One candidate at a time, the maximum zone-centre phonon frequency without LO shift of 11 crystals that contain scandium is calculated with PET-OMat-S in UPET until one comes to 601.75 cm⁻¹, within 20.00 cm⁻¹.

The mean nearest-neighbour distance of each candidate is known from previous calculations:

```json
[
  {"candidate": "Sc2AlAg5", "structure": "R-3m", "mean nearest-neighbour distance (Å)": 2.83},
  {"candidate": "ScGeSbSe4", "structure": "Cmme", "mean nearest-neighbour distance (Å)": 2.77},
  {"candidate": "Lu3Sc5Se", "structure": "P-62m", "mean nearest-neighbour distance (Å)": 3.04},
  {"candidate": "ScAlIn4N6", "structure": "P3m1", "mean nearest-neighbour distance (Å)": 2.09},
  {"candidate": "Y4MgScOs2", "structure": "R-3m", "mean nearest-neighbour distance (Å)": 3.05},
  {"candidate": "Sc2FeRuO6", "structure": "R3", "mean nearest-neighbour distance (Å)": 2.04},
  {"candidate": "Sc2ZnPd", "structure": "Heusler", "mean nearest-neighbour distance (Å)": 2.89},
  {"candidate": "ScGaN2", "structure": "P4/mmm", "mean nearest-neighbour distance (Å)": 2.21},
  {"candidate": "Sc3HfCu8", "structure": "R3m", "mean nearest-neighbour distance (Å)": 2.64},
  {"candidate": "Y3Sc2GaN6", "structure": "P2/m", "mean nearest-neighbour distance (Å)": 2.26},
  {"candidate": "Sc2AlN3", "structure": "Immm", "mean nearest-neighbour distance (Å)": 2.14}
]
```

Trend from earlier results, limited to crystals that contain scandium: larger mean nearest-neighbour distance, mostly lower maximum zone-centre phonon frequency without LO shift. Candidates are picked accordingly.

Run 1 is Sc2ZnPd. Its maximum zone-centre phonon frequency without LO shift is 215.34 cm⁻¹.

Too low. The next choice is Sc2AlN3, whose mean nearest-neighbour distance is smaller at 2.14 Å. It yields 612.89 cm⁻¹.

The target value 601.75 cm⁻¹ is met by this crystal, and the search stops.